Sought is the biaxial strain in the (10-10) plane at which Fe2Ni (CdI2 type) has a volume per atom of 11.05 Å³ (within 0.01 Å³). Calculations with PBEsol in VASP are used for this. No settings other than -0.75, 0, +0.75 and +1.5 % are accessible for the runs.

First, 0 % is tried. This gives 10.95 Å³.

Because stretching a crystal usually gives it more volume, a value that is too low indicates on which side the next setting should lie. The setting +0.75 % was taken and yielded 11.05 Å³.

The result lies close enough to the target, and no further runs are needed. In total, two runs were made.